Question: at what biaxial strain in the (0001) plane does the density of LiTi2BiO6 (R3) reach 5.90 g/cm³, within 0.02 g/cm³? I answered this with PBEsol calculations in the unnamed plane-wave code. There are no runs outside -2, -1, 0, +1 and +2 %, so intermediate settings cannot be checked.

A first run at -1 % yields 6.08 g/cm³. Current result: too high. Stretching a crystal usually lowers its density, so the correction points one way, and 0 % is the next run. It gives 5.99 g/cm³. A straight-line estimate through the last two runs gives about +1.0 %. Running the nearest setting, +1 %, yields 5.91 g/cm³. That is within the tolerance of the target, so the search stops here after three runs.